The search covers 15 crystals that contain hydrogen. Sought: a band gap of 5.0 eV within 0.2 eV, calculated with rVV10 in VASP, one candidate per run.

Earlier calculations give the following mean nearest-neighbour distance for the candidates.

| candidate | structure | mean nearest-neighbour distance (Å) |
|---|---|---|
| FePtH4O4 | P2/m | 1.2263 |
| H9C12S2NO | P2_1/c | 1.2131 |
| H5C5SN3 | P-1 | 1.1909 |
| H4SeCN2 | P-42_1m | 1.1727 |
| H3C8NOF2 | P2_1/c | 1.2366 |
| NiH2O2 | P-3m1 | 1.2009 |
| H5C9Cl | P-1 | 1.2165 |
| As2TeH4C | P2_1/c | 1.6282 |
| PH2C8SF3 | P-1 | 1.3558 |
| H3CCl | P2_1/c | 1.2347 |
| CoPbH3 | Cmcm | 1.4957 |
| H4CN2O | Pnma | 1.0860 |
| MnFeH4O4 | P2/m | 1.2192 |
| H2C5S2BrN2 | P2_1/c | 1.3597 |
| TeH4CN2 | P2_1/c | 1.2012 |

Guide for the search: in crystals that contain hydrogen, earlier results pair a larger mean nearest-neighbour distance mostly with a smaller band gap.

The first candidate, CoPbH3, gives 0.0 eV. Being below the target, this result points to a crystal with a smaller mean nearest-neighbour distance. H4CN2O, whose mean nearest-neighbour distance is 1.0860 Å, gives 5.0 eV. That matches the target within tolerance. The search ends with this crystal.